For ScInN2 (P3m1), the mean nearest-neighbour distance should come to 2.121 Å, within 0.001 Å, and the task is to find the biaxial strain in the (0001) plane that does this. Calculations are made with r2SCAN in GPAW. The setup allows runs at -1.5, -0.75, 0, +0.75 and +1.5 %, with no settings in between or beyond these.

Starting at 0 %, the calculation gives 2.117 Å. The value so far is too low. Since stretching a crystal usually moves its atoms apart, the next run moves to +1.5 %, which gives 2.125 Å.

The straight line through the two latest points crosses the target at roughly +0.75 %. At +0.75 %, the nearest setting, the value is 2.121 Å. With this result inside the tolerance, the search is complete after three runs.